For LiBr (wurtzite), we are looking for the thickness of a film with (10-10) faces that gives an electron affinity of 2.190 eV within 0.010 eV. Each run is a PBEsol calculation in ABINIT 10.8.3. Only 3.6, 7.2, 10.7 and 14.3 Å are open to us as settings for the runs.

At 14.3 Å, the starting point, the result is 2.232 eV. A value that is too high from the very end of the range narrows things down to one side. Our next run therefore used 7.2 Å, and it returned 2.142 eV. Between 7.2 Å and 14.3 Å the value crosses the target, so 10.7 Å was next. It gives 2.196 eV. That is within the tolerance, so the search ends here after three runs.